This search looks for the biaxial strain in the (110) plane at which the in-plane stress of CoSi (P2_13) equals -16.20 GPa, to within 1.00 GPa. All runs are done with MACE-MPA-0 in MACE. The search is limited to the settings -3, -1.5, +1.5 and +3 %, since runs are possible there and nowhere else.

At +3 %, the first value is 11.97 GPa. The current result is too high, and more stretching needs more tensile stress. The search therefore continues with -1.5 %, which gives -7.56 GPa. A straight line through the last two points crosses the target at about -3.5 %. Of the available settings, -3 % is nearest. It gives -15.66 GPa. That meets the target within the tolerance, so the search finishes with three runs.